We want to find the pressure at which ZrB2 (P6/mmm) has a volume per atom of 10.320 Å³, allowing 0.020 Å³ either way. Each run is a calculation with RPBE in VASP 6.6.1. Runs are available at 0, 2.5, 5 and 10 GPa and at no other settings.

We start at 5 GPa and get 10.225 Å³. Our current value is too low. Because pressure lowers the volume per atom, the next run uses 2.5 GPa, and the result is 10.330 Å³. This is within the tolerance of the target, so the search ends here after two runs. Exactly 10.320 Å³ would come at roughly 2.74 GPa, as interpolation between the runs shows.